# Exercise: screening films with (110) faces for a chosen ionisation energy

I look among 9 films with (110) faces for one with an ionisation energy of 4.572 eV, within 0.050 eV. Each candidate is calculated separately with PBE+D3 in SIESTA. Earlier calculations give the mean nearest-neighbour distance for each candidate, as listed here.

```
candidate      crystal structure                    film  mean nearest-neighbour distance (Å)
CdS(110)             zinc blende                  10.3 Å                                 2.52
CsKF2(110)                P4/mmm                  11.7 Å                                 2.77
Zn5Se3S2(110)                  –  10 Å, S at the surface                                 2.38
AlN(110)             zinc blende                   9.3 Å                                 1.86
CdO(110)             zinc blende                  10.9 Å                                 2.18
ZnSe(110)            zinc blende                   8.0 Å                                 2.45
CsF(110)               rock salt                   8.5 Å                                 2.83
Zn5Se3O2(110)                  –  10 Å, O at the surface                                 2.20
InSb(110)            zinc blende                  11.7 Å                                 2.86
```

I choose the candidates using a trend from earlier results: among films with (110) faces, the ionisation energy is mostly lower where the mean nearest-neighbour distance is larger.

The first candidate is CdO(110), and its ionisation energy comes out as 5.581 eV. I need a lower value, so I go to a crystal with a larger mean nearest-neighbour distance. For CsF(110), with 2.83 Å, I get 4.546 eV. With this result I have found the crystal I was looking for.